**Screening films that contain indium by surface energy**

Problem: which of 10 films that contain indium has a surface energy of 0.57 J/m², within 0.01 J/m²? The surface energy is calculated with PBEsol in the unnamed code, one candidate at a time.

Earlier calculations give the following values of mean nearest-neighbour distance for the candidates.

```
candidate          crystal structure    film  mean nearest-neighbour distance (Å)
Al2GaInSbAs3(010)                 Cm   8.3 Å                                 2.49
GaInAsP(010)                      Cm   8.1 Å                                 2.42
In3Au2Sn(10-11)                 R-3m   8.0 Å                                 2.78
GaInP2(110)                   Pmn2_1   3.6 Å                                 2.32
In4AsP3(11-20)                  P3m1   8.4 Å                                 2.53
InP(001)                   rock salt  13.6 Å                                 2.70
Ga3In3Sb2As4(010)                 Cm  19.2 Å                                 2.54
Al3In2Sb5(11-20)                 R3m   4.5 Å                                 2.66
Sc2GaInN4(010)                P2_1/m   7.9 Å                                 2.06
AlGa2InSb4(11-20)                R3m  11.0 Å                                 2.66
```

For films that contain indium, earlier results suggest that a larger mean nearest-neighbour distance mostly comes with a lower surface energy. The candidates are picked with this in mind.

Candidate one, InP(001), has a surface energy of 0.51 J/m².

Too low. Next is Al3In2Sb5(11-20), chosen for its smaller mean nearest-neighbour distance of 2.66 Å, and it gives 0.45 J/m².

This is a step in the wrong direction: Al3In2Sb5(11-20) does not follow the rule of thumb, showing that mean nearest-neighbour distance is not the only factor. The search continues. To bring the value up, Ga3In3Sb2As4(010) is taken next, since its mean nearest-neighbour distance is smaller (2.54 Å). The result is 0.57 J/m².

Here the crystal meets the target of 0.57 J/m², and no further candidates need checking.